The question is which of these 12 crystals that contain caesium has an effective electron mass of 0.147 mₑ, within 0.010 mₑ. The effective electron mass is calculated with LDA (VWN) in FLEUR MaX-R8.1, one candidate at a time. The crystal structures were relaxed with PBEsol beforehand, and these calculations use those geometries.

Here is the minimum direct gap of each candidate, taken from earlier calculations:

| candidate | structure | minimum direct gap (eV) |
|---|---|---|
| CsF | rock salt | 5.534 |
| CsPbCl3 | cubic perovskite | 1.776 |
| CsYTe2 | R-3m | 1.764 |
| CsPbBr3 | cubic perovskite | 1.395 |
| CsGeBr3 | cubic perovskite | 0.362 |
| CsBiS2 | R-3m | 1.521 |
| Cs2LiBiBr6 | Fm-3m | 3.149 |
| CsPbI3 | cubic perovskite | 1.176 |
| CsKBr2 | P-3m1 | 3.988 |
| Cs2LiGaCl6 | Fm-3m | 2.374 |
| CsLaS2 | R-3m | 2.424 |
| Cs2Ca2BrCl5 | Cmmm | 4.807 |

In earlier results for crystals that contain caesium, the minimum direct gap and the effective electron mass mostly rise together. A larger minimum direct gap therefore points to a larger effective electron mass, and that guides the choice.

I started with CsPbBr3 and got an effective electron mass of 0.190 mₑ. The last result lies above the target. Going to a smaller minimum direct gap, the choice is CsPbI3 with 1.176 eV, giving 0.149 mₑ. That result is within the tolerance of the target, so this is the crystal the search was after.